One candidate at a time, LDA calculations in SIESTA give the elastic constant C33 of 11 crystals that contain lead, until one reaches 42.4 GPa within 10.0 GPa.

Earlier calculations provide the volume per atom for the candidates as follows.

| candidate | structure | volume per atom (Å³) |
|---|---|---|
| SnPbP2 | R3m | 29.84 |
| SiPbC2 | R3m | 13.92 |
| Ge3Pb | P-4m2 | 26.78 |
| Pb3Te2Se | P-3m1 | 31.32 |
| ScTaPb2O6 | P4/mmm | 12.97 |
| BaPb2P2 | P-3m1 | 28.90 |
| SnPb2TeSe2 | I4/mmm | 29.00 |
| Si7Pb | I-42m | 21.77 |
| Pb3SeS2 | P-3m1 | 26.32 |
| MgPbSe2 | R-3m | 24.12 |
| Pb2TeSe | R-3m | 30.52 |

Among crystals that contain lead, a larger volume per atom mostly goes with a lower elastic constant C33, according to earlier results. This guides the choice of candidates.

First calculated is MgPbSe2. Its elastic constant C33 comes out as 102.3 GPa.

The result lies above the target. Next is Ge3Pb, whose volume per atom of 26.78 Å³ is larger, and the calculation gives 82.6 GPa.

With the value too high, BaPb2P2 follows, with a larger volume per atom of 28.90 Å³. It yields 52.6 GPa.

The linear estimate from the last two results is a volume per atom of about 29.62 Å³. The closest remaining candidate is SnPbP2, with 29.84 Å³. It gives 38.4 GPa.

The result is close enough to the target, and the search stops at this crystal.